Calculations with SevenNet-l3i5 in SevenNet 0.13.0 are used to find the pressure at which Ga3InO6 (Cm) attains a volume per atom of 11.50 Å³, to within 0.03 Å³. Runs can be carried out at 0, 2.5, 5 and 7.5 GPa, and at no other setting.

A first calculation at 0 GPa yields 11.89 Å³.

Physical reasoning fixes the next step. The present value is too high, and pressure lowers the volume per atom, so the search continues with 5 GPa, giving 11.49 Å³. The target of 11.50 Å³ is thereby met within the tolerance, and the search ends after two runs.